The task was to find a crystal with a minimum direct gap of 0.9 eV, within 0.1 eV, among 11 crystals of space group R3m. Calculations used LAK in VASP, one crystal after another.

The formation energy of every candidate was already known from earlier calculations. Here they are.

```
candidate  formation energy (eV/atom)
NaCNO                          -1.132
Ga2O3                          -2.118
ScInO3                         -2.872
TiSnPb2O6                      -2.207
HfSnO3                         -2.848
In2O3                          -1.928
Al2O3                          -3.238
Ga2AsP                         -0.522
SiPbC2                          0.876
YSc2Ga2N5                      -1.204
MgZnO2                         -2.361
```

The choice followed earlier results for crystals of space group R3m. In these, the minimum direct gap was mostly smaller where the formation energy was higher.

1. The search began with Ga2O3, which gave 2.7 eV.
2. That was too high. So a crystal with a higher formation energy came next: NaCNO, with -1.132 eV/atom. It gave 4.9 eV.
3. Against the rule of thumb, NaCNO took us further from the target. Clearly formation energy was not the only factor. The search continued. With the value too high, the next choice is SiPbC2, whose formation energy of 0.876 eV/atom is higher. The calculation gives 0.9 eV.

This was the crystal we were looking for. The search stopped.